Finding a target elastic constant C44 among crystals of space group P-4m2 that contain antimony

Which of 14 crystals of space group P-4m2 that contain antimony has an elastic constant C44 of 65 GPa, within 2 GPa? The elastic constant C44 is calculated with PBEsol in the unnamed plane-wave code, one candidate at a time. Here are the formation energies of all candidates, taken from earlier calculations.

```
candidate    formation energy (eV/atom)
Zr2AlSb3                        -0.6361
V2AgSb3                          0.0407
In2Ni2SnSb                      -0.1867
AlGaIn2Sb4                      -0.0773
In2Ag2SnSb                       0.0009
In2SbAs                          0.0229
GaIn3Sb2As2                     -0.1172
Ta2AgSb3                        -0.0041
Hf2AgSb3                        -0.3843
In2Cu2SnSb                       0.0043
ZrTiCo2Sb2                      -0.7510
Al2GaInSb4                      -0.0977
AlGa3Sb4                        -0.1159
Zr2GaSb3                        -0.6536
```

Earlier results for crystals of space group P-4m2 that contain antimony show that those with a higher formation energy mostly have a lower elastic constant C44. This guides the choice of the next candidate.

For Al2GaInSb4, the first candidate, the result is 34 GPa. That is below the target, so the next candidate has a lower formation energy: Hf2AgSb3, at -0.3843 eV/atom. It gives 36 GPa. Too low, so a lower formation energy is wanted next. ZrTiCo2Sb2, with -0.7510 eV/atom, gives 70 GPa. A linear estimate through the last two points gives a formation energy of about -0.6971 eV/atom. The remaining crystal closest to that is Zr2GaSb3, at -0.6536 eV/atom. It comes out at 66 GPa. The result is within the tolerance. This is the crystal we were searching for.